Matching a target density within crystals of space group R-3m

Goal: among 11 crystals of space group R-3m, one with a density of 7.03 g/cm³, within 0.30 g/cm³. Candidates run one by one with r2SCAN+SOC in the unnamed plane-wave code.

Mean atomic mass is known for all candidates and listed here:

```
candidate	mean atomic mass (u)
Sn2TeS3	77
CuSbSe2	86
CuAuSn	126
InAuTe2	142
Hf3N2	113
ZrHfN2	74
Ta2Al3Pt	106
CuAgSn	97
Ge2B13	19
YHfN2	74
Zn2InN	65
```

For crystals of space group R-3m, earlier results link a higher mean atomic mass mostly to a higher density, which guides the next choice. Start with Hf3N2. Its density is 13.53 g/cm³. To bring the result down, Ge2B13 was tried, having a lower mean atomic mass of 19 u. It gives 3.39 g/cm³. Linear estimate from the last two results: mean atomic mass about 53 u. Closest remaining is Zn2InN, at 65 u, giving 7.18 g/cm³. That meets the target. The search ends with this crystal after three runs.